8 films with (11-20) faces that contain selenium are candidates. Goal: band gap 1.5 eV within 0.1 eV. The band gap of each is computed in turn with PBEsol in the unnamed code. Earlier calculations give the following values of mean nearest-neighbour distance for the candidates.

| candidate | crystal structure | film | mean nearest-neighbour distance (Å) |
|---|---|---|---|
| MgZn4Se4S(11-20) | R3m | 8.0 Å | 2.3722 |
| ZnHgTeSe(11-20) | R3m | 8.6 Å | 2.5008 |
| PtTeSe(11-20) | P3m1 | 9.8 Å | 2.4956 |
| Zn5Te4Se(11-20) | R3m | 4.2 Å | 2.5002 |
| MgCdSeS(11-20) | P3m1 | 6.3 Å | 2.4530 |
| GaCdSbSe(11-20) | R3m | 19.4 Å | 2.5411 |
| Zn2SeS(11-20) | P3m1 | 3.9 Å | 2.2714 |
| ScInSe2(11-20) | R3m | 5.7 Å | 2.6261 |

The choice relies on earlier results for films with (11-20) faces that contain selenium: where the mean nearest-neighbour distance is larger, the band gap is mostly smaller.

Starting with MgCdSeS(11-20), the calculation gives 2.4 eV.

Above target. GaCdSbSe(11-20), whose mean nearest-neighbour distance is larger at 2.5411 Å, gives 0.7 eV.

A straight line through the last two results puts the target at a mean nearest-neighbour distance of about 2.4996 Å. Nearest among those left: Zn5Te4Se(11-20) (2.5002 Å), giving 2.4 eV.

Linear estimate: target at mean nearest-neighbour distance ≈ 2.5219 Å. The closest remaining candidate, ZnHgTeSe(11-20) at 2.5008 Å, gives 0.9 eV.

The search ended without a match. The results so far and the search rule place the wanted mean nearest-neighbour distance between 2.5002 Å and 2.5008 Å. No untried candidate falls in that range. The closest result was for ZnHgTeSe(11-20), at 0.9 eV.